# Strain along [0001] under uniaxial stress as a means to set the transverse strain of CdS (wurtzite)

The aim here is to find the strain along [0001] under uniaxial stress that gives CdS (wurtzite) a transverse strain of -0.27 %, within 0.07 %. All runs use PBEsol, in the unnamed plane-wave code. Values can be obtained at -2, -1, +1 and +2 %, but not in between.

A first run is made at -2 %. The result is 0.66 %. The result so far is too high. Since a crystal that is stretched in one direction usually shrinks across it, the next setting is -1 %. It gives 0.33 %. A straight line through the last two runs reaches the target at about +0.8 %. The nearest setting available is +1 %. It gives -0.32 %. With this, the target is reached. Three runs were needed in total.